# Search among crystals that contain sodium for a target effective electron mass

Among 11 crystals that contain sodium, the search looks for an effective electron mass of 0.53 mₑ, allowing 0.01 mₑ. Each candidate is calculated separately with r2SCAN in GPAW.

Each candidate has a band gap from earlier calculations. These are listed below.

```
candidate,structure,band gap (eV)
Na6ZnSe3S,P6_3mc,2.5
NaBiTe2,I4_1/amd,0.6
CsNa2Sb,Heusler,1.1
Na2SrSiS4,I-42m,3.6
NaGaSe2,I-42d,2.4
Na3GaF6,Fm-3m,6.4
Na2CdSe2O6,R-3m,4.3
BaNaTiNbO6,F-43m,2.1
Rb3NaH4,Fmm2,3.1
NaLi2Bi,Heusler,0.9
NaHO,Cmcm,3.7
```

Earlier results for crystals that contain sodium show that those with a larger band gap mostly have a larger effective electron mass. This guides the choice of candidates.

The calculation for Na3GaF6 comes first and yields 0.56 mₑ.

Since the value is above the target, the search moves to a smaller band gap. Na2CdSe2O6, at 4.3 eV, yields 0.69 mₑ.

Na2CdSe2O6 moved the value away from the target. The band gap is therefore not the only factor, and the search continues. Since the value is above the target, the search moves to a smaller band gap. Rb3NaH4, at 3.1 eV, yields 0.54 mₑ.

The crystal meets the criterion, so no further candidate is needed. Total: three runs.